This search looks through 12 crystals that contain bromine for a band gap of 5.38 eV, within 0.20 eV. I ran PBEsol+D3 calculations in GPAW for one candidate after another. For each candidate, the volume per atom from earlier calculations is as follows.

```
candidate          structure  volume per atom (Å³)
CsCdI2Br                Pmmm                  36.9
BeBrCl                  Ima2                  23.1
CsGeBr3     cubic perovskite                  32.2
BeBr2                   Ibam                  25.1
Ga2PBr                   R3m                  25.2
Be2Br3Cl                  Cm                  24.2
Cs2CdPbBr6             Fm-3m                  35.7
CsCdBr3     cubic perovskite                  32.4
LiBr                wurtzite                  23.7
CuSbBr4                 P2/m                  26.5
Al2PBr                   R3m                  25.0
K2SrH2Br2             P4/mmm                  30.5
```

I guide the choice by a trend seen in earlier results for crystals that contain bromine: those with a larger volume per atom mostly have a smaller band gap.

1. Starting candidate: K2SrH2Br2, result 2.75 eV.
2. Since the value falls short of the target, I took Be2Br3Cl, whose volume per atom is smaller at 24.2 Å³. The result was 5.28 eV.

This is the crystal the search was meant to find, and no further candidates need checking.